Using VASP with PBEsol, several runs were made to find the share of Zn replaced by Cd at which Zn3WN4 (Pmn2_1) has a band gap of 1.17 eV, allowing a difference of 0.04 eV. It should be kept in mind that runs are possible only at 0, 16.7, 66.7, 83.3 and 100 %.

The first run, at 0 %, gives 2.54 eV. Since the first result was too high and it came from the setting at the very end of the range, the search had to move in the only direction left. This led to 66.7 %, which gave 1.45 eV. The last two results suggest, using a straight line, that the target lies at about 84 %. The run at 83.3 %, the nearest available setting, gives 1.29 eV. A straight line through the last two runs reaches the target at about 96 %. The nearest setting available is 100 %, which gives 1.18 eV. This meets the target of 1.17 eV within the tolerance, and the search ends.

Below, the runs are shown together in one table, in the same order as they were carried out.

```json
[
  {"share replaced (%)": 0, "band gap (eV)": 2.54},
  {"share replaced (%)": 66.7, "band gap (eV)": 1.45},
  {"share replaced (%)": 83.3, "band gap (eV)": 1.29},
  {"share replaced (%)": 100, "band gap (eV)": 1.18}
]
```